At which pressure does HfSn3Se8 (Pm-3m) have a density of 6.80 g/cm³? A deviation of up to 0.04 g/cm³ is accepted. The search uses PBEsol calculations run in VASP. Runs are possible only at the following settings: 0, 2, 4 and 8 GPa.

A first run at 0 GPa gives 6.48 g/cm³. The current value is too low. It is known that pressure raises the density. The next setting is chosen on that basis. The run uses 2 GPa. It gives 6.69 g/cm³. The result moved toward the target but did not reach it. So the search continues to 4 GPa. It gives 6.88 g/cm³. The settings 2 GPa and 4 GPa are neighbours in the range. The target of 6.80 g/cm³ lies between their results. Neither result is within the tolerance. The closer one is 4 GPa, with 6.88 g/cm³. A straight line between the two results reaches the target at about 3.2 GPa.